Adjusting strain along [010] under uniaxial stress to bring Ti2SnPb3O9 (Pm) to a target uniaxial stress

Target for Ti2SnPb3O9 (Pm): a uniaxial stress of 1.0 GPa, within 0.2 GPa. I vary the strain along [010] under uniaxial stress and calculate each setting with PBE in VASP 6.6.1. Runs are possible at -1.6, -0.8, +0.8 and +1.6 % only, so I have to work with those points.

At +1.6 % the first run gives 1.7 GPa. The last result is too high, and more stretching needs more tensile stress. I therefore chose −0.8 % as the next setting. Result: −0.9 GPa. From a straight line through the last two runs the target should lie at about +0.95 %. At +0.8 %, the closest I can use, I get 0.9 GPa. +0.8 % meets the target: 0.9 GPa, after three runs.